Using PET-OMat-S in UPET, we looked for the biaxial strain in the (001) plane at which the mean nearest-neighbour distance of Co2NiPt (P4/mmm) equals 2.538 Å to within 0.003 Å. Only the settings -2.4, -1.6, -0.8 and 0 % are available for runs, so the search is limited to these.

A first run at 0 % comes out at 2.560 Å.

Our current value is too high. Physics points the way here: stretching a crystal usually moves its atoms apart. Following that, we moved to −0.8 % and obtained 2.540 Å.

This meets the tolerance, and the search is finished.